To find the biaxial strain in the (110) plane giving K2HF (P4/mmm) a band gap of 4.39 eV (tolerance 0.01 eV), a series of r2SCAN calculations was run in the unnamed code. Permitted settings for the runs: 0, +1, +2 and +3 %.

At 0 %, the calculated value is 4.50 eV.

Run 1 was made at an extreme setting. Its result exceeds the target, which leaves the settings on one side as the only candidates. +2 % follows and yields 4.40 eV.

The result is within the tolerance, so no further runs are needed. Total: two runs.